Question: at which thickness of a film with (100) faces does the surface energy of FeNi (P4/nmm) come to 1.76 J/m², within 0.01 J/m²? I answer it with CHGNet 0.3.0 calculations in the chgnet package. I can only run the calculation at 3.7, 4.9, 6.1 and 7.3 Å.

First run, at 7.3 Å: 1.72 J/m².

I started at one end of the available settings and the value was too low. Every remaining setting lies on one side. With 6.1 Å the value is 1.76 J/m². This is close enough to 1.76 J/m². The search ends after two runs.